To find which of 9 crystals of space group R3m reaches a density of 2.402 g/cm³ within 0.100 g/cm³, calculations with MACE-MPA-0 in MACE are made candidate by candidate.

The table below lists the mean atomic mass, already known, for each candidate.

```
candidate,mean atomic mass (u)
Al8Sb4AsP3,54.4
ZrHfCO,74.4
AlGa2InSb4,96.0
Al6GaAs6P,50.9
NbAg3Te3Se,109.8
Al3In2As3P2,59.7
CsAlBr2Cl2,65.1
Si7C,26.1
VTl3SeS3,104.9
```

Since earlier results for crystals of space group R3m show a higher mean atomic mass mostly going with a higher density, the candidates are chosen accordingly.

Calculated first, NbAg3Te3Se gives 5.495 g/cm³. Too high a result calls for a lower mean atomic mass, and ZrHfCO, with 74.4 u, gives 9.917 g/cm³. Here the rule of thumb fails: ZrHfCO moved the result away from the target, and the mean atomic mass is clearly not all that counts. The search proceeds. Since the result is too high, the next candidate has a lower mean atomic mass. This is Si7C, at 26.1 u, and it gives 2.405 g/cm³. Since this is within the tolerance of the target value, this crystal is the one that was looked for, found after three runs.